### Finding a crystal of chosen Fermi velocity among crystals of space group R-3m that contain silver

This brief searches 12 crystals of space group R-3m that contain silver for a Fermi velocity of 11.00 ×10⁵ m/s within 0.40 ×10⁵ m/s. Candidates are calculated one by one with PBEsol in VASP. The mean nearest-neighbour distance of each candidate, from earlier calculations, is listed below.

```json
[
  {"candidate": "AlCoAg2", "mean nearest-neighbour distance (Å)": 2.72},
  {"candidate": "Al3Ag", "mean nearest-neighbour distance (Å)": 2.81},
  {"candidate": "MnAgO2", "mean nearest-neighbour distance (Å)": 2.00},
  {"candidate": "CuAg", "mean nearest-neighbour distance (Å)": 2.69},
  {"candidate": "FeAgO2", "mean nearest-neighbour distance (Å)": 1.97},
  {"candidate": "Ag2SeS", "mean nearest-neighbour distance (Å)": 2.62},
  {"candidate": "Ag3Au", "mean nearest-neighbour distance (Å)": 2.86},
  {"candidate": "NiAgO2", "mean nearest-neighbour distance (Å)": 1.97},
  {"candidate": "Ag2TeSe", "mean nearest-neighbour distance (Å)": 2.75},
  {"candidate": "BaAlAg2", "mean nearest-neighbour distance (Å)": 2.85},
  {"candidate": "AgPt", "mean nearest-neighbour distance (Å)": 2.78},
  {"candidate": "Ag2Sn", "mean nearest-neighbour distance (Å)": 2.87}
]
```

Earlier results for crystals of space group R-3m that contain silver show that those with a larger mean nearest-neighbour distance mostly have a higher Fermi velocity, which guides the choice.

Starting with Ag2TeSe, the calculated Fermi velocity is 8.03 ×10⁵ m/s. As the value is below the target, Ag2Sn is chosen next for its larger mean nearest-neighbour distance of 2.87 Å. It yields 11.20 ×10⁵ m/s. That matches the target of 11.00 ×10⁵ m/s within the tolerance, so this is the crystal looked for, found after two runs.